# Searching crystals of four elements for a target minimum direct gap

We search 14 crystals of four elements for one with a minimum direct gap of 2.6 eV, within 0.1 eV. Each candidate is calculated in turn with WC in SIESTA. Earlier calculations give the mean nearest-neighbour distance for every candidate, as listed here.

```
candidate	structure	mean nearest-neighbour distance (Å)
RbLiCu2Te2	P-3m1	2.821
Cs2GeSnI6	P4/m	3.170
Mg7Te5SeS	Cm	2.661
Zr2HfSiO8	Cm	1.923
Zr2SiGeO8	I-4	1.801
CaMgAsI	Pmm2	2.722
NaZr2BiO6	P4/mmm	2.212
La2LuYO6	P3m1	2.292
HfTiPb2O6	R3m	2.093
GaH3NF3	Aem2	1.474
GaInCu2O4	P-3m1	1.908
AlCdS2Cl	P2/m	2.454
Zn2Al3InO8	R-3m	1.955
Sc2AlGaO6	Cm	1.905
```

Among crystals of four elements, a larger mean nearest-neighbour distance has in earlier results mostly gone with a smaller minimum direct gap, and we use this to pick the next candidate.

For Zr2HfSiO8, the first candidate, the minimum direct gap is 3.6 eV. We need a lower value, so we choose NaZr2BiO6 with its larger mean nearest-neighbour distance of 2.212 Å. It gives 2.4 eV. From the last two results, a linear estimate suggests a mean nearest-neighbour distance of about 2.164 Å. We take HfTiPb2O6, the nearest remaining crystal at 2.093 Å, and get 2.6 eV. This is the crystal we were after, which ends the search after three runs.